**Tuning the mean nearest-neighbour distance of MoP (WC type) by thickness of a film with (11-20) faces**

For MoP (WC type), the thickness of a film with (11-20) faces is varied until the mean nearest-neighbour distance is 2.419 Å within 0.001 Å. All runs use PBE in Quantum ESPRESSO 7.5. No settings other than 4.9, 6.5, 8.1 and 9.7 Å are available for runs.

The search starts at 9.7 Å, with a result of 2.426 Å. The result of the first run, made at an end of the range, is too high. Only settings on one side are left, and 8.1 Å comes next, giving 2.420 Å. That is close enough to the target, so the search stops here.